### Tuning the band gap of NaI (rock salt) by strain along [111] under uniaxial stress

Search for the strain along [111] under uniaxial stress that brings the band gap of NaI (rock salt) to 3.69 eV, within 0.01 eV, using PBE calculations in FLEUR. Geometries: taken from a prior relaxation with PBEsol. Calculations are limited to the settings -4.5, -3, -1.5 and 0 %.

The first calculation, at -3 %, comes out at 3.64 eV. Too low so far, and one run does not show which way to move. Second run at -4.5 %: 3.58 eV. Drawing a straight line through the last two points puts the target near -1.8 %. The closest setting on offer is -1.5 %. Result: 3.69 eV. This is close enough to 3.69 eV, so the search ends here, after three runs.